Looking for the biaxial strain in the (001) plane that gives CoIr3 (Cmmm) the wanted volume per atom

Goal for CoIr3 (Cmmm): find the biaxial strain in the (001) plane at which its volume per atom reaches 13.74 Å³, within 0.02 Å³. We calculate this with PBEsol in VASP. The available settings are limited to 0, +0.75, +1.5 and +2.25 %, and the answer must be sought among these.

At 0 % the first run comes out at 13.30 Å³. +1.5 % is the next setting to try, since the current value is too low and stretching a crystal usually gives it more volume. It comes out at 13.60 Å³. Going by a linear estimate, about +2.20 %. The nearest setting is +2.25 %, giving 13.75 Å³. That is within the tolerance, so the search stops here after three runs.